Search over pressure for a target lattice parameter b in LiH3CO3 (Pna2_1)

For LiH3CO3 (Pna2_1), we vary the pressure until the lattice parameter b matches 6.195 Å within 0.030 Å. All runs use PBE+D3(BJ) in the unnamed plane-wave code. The available settings are limited to 0, 1, 2 and 4 GPa.

Our starting point is 0 GPa, with a result of 6.396 Å. So far the result is too high. From physics, pressure usually shortens the lattice parameters. This points to 2 GPa, and the run gives 6.038 Å.

From a straight line through the two most recent runs, the target lies at roughly 1.1 GPa. At 1 GPa, the closest available setting, we find 6.198 Å. This value is within the tolerance, which ends the search.